For CrSe2 (P6_3/mmc), we searched for the biaxial strain in the (0001) plane that brings the strain normal to the plane to −0.48 %, allowing a deviation of 0.10 %, using r2SCAN+rVV10 as implemented in VASP. Runs are available at -2, -1, +1 and +2 % and at no other settings.

Our first calculation was done at −2 %. It yields 1.07 %. The value so far is too high. Since a crystal that is stretched in a plane usually gets thinner across it, the next run moved to −1 %, which gave 0.54 %. The linear estimate based on the last two runs is about +0.9 %. Running at +1 %, the nearest setting on offer, gives −0.54 %. This is within the tolerance of the target value, so the search ends here after three runs.

All of the runs described above are summarised in the following table, in chronological order.

```
strain (%)  normal strain (%)
−2                       1.07
−1                       0.54
1                       −0.54
```